Among 8 crystals that contain iron, we look for one whose volume per atom is 9.41 Å³, to within 0.40 Å³. Each candidate is calculated separately with PBEsol+U, using VASP 6.6.1. Each candidate comes with a known mean atomic mass, listed here.

| candidate | structure | mean atomic mass (u) |
|---|---|---|
| FePI | Pmn2_1 | 71.24 |
| NbFeSb | half-Heusler | 90.17 |
| BiFeO3 | R3c | 62.56 |
| FeSbI | Pmn2_1 | 101.50 |
| FeO | R-3m | 35.92 |
| AlFeO3 | R32 | 26.16 |
| Ba2FePbO6 | Fm-3m | 63.37 |
| FeAsI | Pmn2_1 | 85.89 |

In earlier results for crystals that contain iron, crystals whose mean atomic mass is higher mostly have a volume per atom that is larger. This gives us a reasonable order in which to try the candidates.

1. We begin with FePI, which gives 17.49 Å³.
2. That lies above the target, so we look for a lower mean atomic mass. The choice is AlFeO3, whose mean atomic mass is 26.16 u, and the result is 9.23 Å³.

Since this falls within the tolerance, this crystal is the answer, found after two runs.